Search for the biaxial strain in the (0001) plane at which NbW3SeS7 (P3m1) reaches a given density

The search looks for the biaxial strain in the (0001) plane that brings the density of NbW3SeS7 (P3m1) to 7.15 g/cm³ within 0.02 g/cm³, using r2SCAN+D3(BJ) calculations in VASP 6.6.1. Each run must use one of the following settings: -1.5, -0.75, 0, +0.75 and +1.5 %.

Starting at 0 %, the result is 7.07 g/cm³.

The current value is too low. Since stretching a crystal usually lowers its density, the next run uses -0.75 %, which gives 7.15 g/cm³.

The tolerance is met, which completes the search after two runs.